The aim is to find the strain along [100] under uniaxial stress at which TiTaC2 (P4/mmm) has a density of 9.863 g/cm³, to within 0.007 g/cm³. Each trial setting is calculated with PBEsol using GPAW 26.7.0. Runs are available at 0, +0.8, +1.6 and +2.4 % and at no other settings.

At 0 %, the starting point, the calculation yields 10.000 g/cm³.
The value obtained so far is too high. Since stretching a crystal usually lowers its density, the next run uses +0.8 %, which gives 9.956 g/cm³.
A straight line through the last two runs reaches the target at about +2.49 %. The nearest available setting is +2.4 %, which gives 9.868 g/cm³.
The result is close enough to the target of 9.863 g/cm³, and no further runs are needed.

Below is a summary of all runs described in this section, in the order in which they were carried out.

| strain (%) | density (g/cm³) |
|---|---|
| 0 | 10.000 |
| 0.8 | 9.956 |
| 2.4 | 9.868 |